This entry records a search among 9 films with (110) faces for one with an ionisation energy of 4.6 eV, within 0.1 eV. Candidates are calculated one after another with PBE, using VASP. These calculations start from structures that had already been relaxed with PBEsol.

Previously calculated values of the band gap are as follows for each candidate.

```
candidate          crystal structure                    film  band gap (eV)
ZnTe(110)                zinc blende                  12.9 Å           1.73
MgSiN2(110)                    I-42d                   8.1 Å           2.52
Li3Al3H2F10(110)                   –   9 Å, H at the surface           5.71
Si3Ge2(110)                     C2/m         7.7 Å, H-capped           1.50
TiO2(110)                   I4_1/amd                   6.7 Å           2.17
Mg2CdO3(110)                  I4/mmm                   8.9 Å           1.48
Li3Al3Cl2F10(110)                  –  9 Å, Cl at the surface           5.38
SrCaF4(110)                        –  8 Å, Ca at the surface           5.62
InN(110)                 zinc blende                   3.5 Å           1.16
```

Earlier results for films with (110) faces show that those with a larger band gap mostly have a higher ionisation energy, which guides the choice of candidate.

1. Li3Al3H2F10(110) is tried first and gives 7.6 eV.
2. This is too high, so a crystal with a smaller band gap is tried next: Mg2CdO3(110), whose band gap is 1.48 eV. It gives 4.6 eV.

This is the crystal that matches 4.6 eV, so the search finishes here.